This page records a search among 12 crystals of two elements for a maximum zone-centre phonon frequency without LO shift of 305.63 cm⁻¹ (tolerance 10.00 cm⁻¹). Each candidate was calculated individually with rSCAN as implemented in GPAW.

The volume per atom of each candidate is known from earlier calculations and is listed in the table below.

| candidate | structure | volume per atom (Å³) |
|---|---|---|
| AlAs | wurtzite | 22.89 |
| GeTe | R3m | 27.89 |
| InP | zinc blende | 25.58 |
| YAs | rock salt | 24.59 |
| Si3C5 | P-43m | 9.16 |
| LaAs | rock salt | 29.79 |
| GaAs | rock salt | 18.91 |
| Li2Te | antifluorite | 23.21 |
| GaAs | zinc blende | 22.91 |
| AlRh | CsCl type | 13.32 |
| CdTe | zinc blende | 34.99 |
| SiGe | wurtzite | 21.40 |

The selection is guided by earlier results for crystals of two elements: in these, a larger volume per atom mostly goes with a lower maximum zone-centre phonon frequency without LO shift.

1. Starting with GeTe, the result is 161.00 cm⁻¹.
2. As the result falls short of the target, the search moves to a smaller volume per atom. The next candidate, Li2Te (23.21 Å³), yields 298.66 cm⁻¹.

This is the crystal that was looked for, and the search concludes after two runs.